We want to find the biaxial strain in the (0001) plane at which Y2MgTe4 (P-6m2) has a volume per atom of 42.259 Å³, within 0.090 Å³. To find it, we use calculations with revPBE, carried out in GPAW. Calculations are available only at the following settings: -1, 0, +1 and +2 %.

The first run, at 0 %, gives 41.687 Å³. The value so far is too low. Since stretching a crystal usually gives it more volume, the next setting should lie on the side this indicates, so we try +1 %. It gives 42.285 Å³.

This is within the tolerance of the target, so the search ends here. An interpolation between the runs places a value of exactly 42.259 Å³ at roughly +0.96 %.